Target: a defect formation energy of 4.66 eV ± 0.10 eV, sought among 11 indium vacancies. Each candidate is a separate PET-OMat-S+D3(BJ) calculation in UPET.

Earlier calculations give the following values of maximum shift of a host atom for the candidates:

| candidate | crystal structure | defect | max. shift of a host atom (Å) |
|---|---|---|---|
| GaInSe2 | P-6m2 | In vacancy, cell of 31 atoms | 1.34 |
| Al3InAs4 | R3m | In vacancy, cell of 31 atoms | 0.50 |
| In4Se3S | P3m1 | In vacancy (site 4 of 4), cell of 31 atoms | 1.21 |
| Al3In2As5 | R3m | In vacancy (site 2 of 2), cell of 29 atoms | 0.49 |
| In4Te2SeS | P3m1 | In vacancy (site 1 of 4), cell of 31 atoms | 1.27 |
| InN | zinc blende | In vacancy, cell of 31 atoms | 0.22 |
| AlGaIn2N4 | Pc | In vacancy (site 2 of 2), cell of 31 atoms | 0.77 |
| InP | wurtzite | In vacancy, cell of 35 atoms | 0.38 |
| Al3In2Sb5 | R3m | In vacancy (site 1 of 2), cell of 29 atoms | 0.57 |
| AlIn3Sb2P2 | R3m | In vacancy (next to 1 P and 3 Sb), cell of 31 atoms | 0.58 |
| Sc4In3N7 | R-3m | In vacancy (site 2 of 2), cell of 41 atoms | 0.14 |

Earlier results for indium vacancies show that those with a larger maximum shift of a host atom mostly have a lower defect formation energy, and this guided the choice of candidates.

First candidate: the In vacancy in InN, 6.46 eV. As the result exceeds the target, the next candidate has a larger maximum shift of a host atom. The In vacancy in AlIn3Sb2P2 (0.58 Å) yields 0.98 eV. Draw a straight line through the last two results. It reaches the target near a maximum shift of a host atom of 0.34 Å. The closest remaining candidate is the In vacancy in InP (0.38 Å), and it gives 4.15 eV. The search ended without a match. On the results gathered and the rule that guided the search, the wanted crystal should have a maximum shift of a host atom between 0.22 Å and 0.38 Å, but none of the untried candidates falls in that range. The closest result was that of the In vacancy in InP, at 4.15 eV.